The task is to find, among 14 films that contain oxygen, one whose electron affinity equals 6.5 eV within 0.1 eV. Each candidate is calculated in turn with VASP 6.6.1 at the LAK level. Prior to these calculations, all structures were relaxed using r2SCAN.

In the following table, the band gap known from earlier calculations is shown for each candidate.

```
candidate     crystal structure    film  band gap (eV)
TaAlO4(110)              I4_1md   4.6 Å            4.4
MgHf2O5(010)               Cmcm  10.3 Å            3.8
LuOF(0001)                 R-3m  12.4 Å            4.9
SnO2(001)                 Fd-3m   9.0 Å            1.7
ScTaO4(100)               I-4m2   3.9 Å            4.8
CdSeO4(100)              Pmn2_1  13.1 Å            2.9
CaMoO4(001)              I4_1/a  11.3 Å            3.8
AlPO4(110)               C222_1  10.2 Å            5.9
PbSO3(010)               P2_1/m  10.8 Å            3.5
TiGeO4(010)                Cmmm   9.8 Å            1.3
BaGeO3(001)          P2_12_12_1  12.8 Å            4.1
MgZn2O3(010)               Imm2  19.4 Å            2.2
NbInO4(001)                P2/c  10.3 Å            3.2
NaNO2(010)                 Imm2   8.1 Å            2.2
```

The choice is guided by earlier results for films that contain oxygen, in which the electron affinity is mostly smaller where the band gap is larger.

The first crystal calculated is AlPO4(110), with an electron affinity of 2.6 eV.

As the value lies below the target, MgZn2O3(010) is selected, having a smaller band gap of 2.2 eV. It gives 4.2 eV.

The value falls short of the target. Next, TiGeO4(010) is chosen for its smaller band gap (1.3 eV), and 6.5 eV is obtained.

The crystal looked for is thus identified, its result matching the target of 6.5 eV.